Screening films with (100) faces that contain silicon for a target work function

Which of 10 films with (100) faces that contain silicon has a work function of 3.941 eV, within 0.040 eV? To find out, the work function is calculated with PBEsol in VASP, one candidate at a time. Earlier calculations give the mean nearest-neighbour distance of each candidate, as listed below.

```
candidate      crystal structure                    film  mean nearest-neighbour distance (Å)
WMoSi4(100)                    –  8 Å, Si at the surface                                2.533
MoSi2(100)                I4/mmm                   6.4 Å                                2.527
TiTaSi2(100)                Immm                   5.3 Å                                2.563
PdPtSi(100)                I-4m2                   6.1 Å                                2.402
ThPd2Si2(100)             I4/mmm                  10.4 Å                                2.543
TiSi2(100)                  Cmcm                   7.0 Å                                2.466
CoPdSi2(100)                P2_1                  13.8 Å                                2.363
CoNiSi4(100)                C2/m                  18.5 Å                                2.283
TiSi(100)                   Cmmm                  16.3 Å                                2.611
CoIrSi2(100)                P2_1                   9.1 Å                                2.309
```

Earlier results for films with (100) faces that contain silicon show that those with a larger mean nearest-neighbour distance mostly have a smaller work function. This guides the choice of the next candidate.

We begin with MoSi2(100). Its work function comes out as 4.752 eV. The result lies above the target. We move to a crystal with a larger mean nearest-neighbour distance, TiTaSi2(100) (2.563 Å), and get 4.202 eV. The last two results, taken along a straight line, suggest a mean nearest-neighbour distance of about 2.580 Å. Among the remaining candidates, TiSi(100) with 2.611 Å lies closest. Its result is 3.866 eV. Across three runs, the results and the guiding rule narrowed the likely mean nearest-neighbour distance of the wanted crystal to between 2.563 Å and 2.611 Å. Yet the list of untried candidates holds none in that range. The search therefore closes with TiSi(100) as the closest result, at 3.866 eV.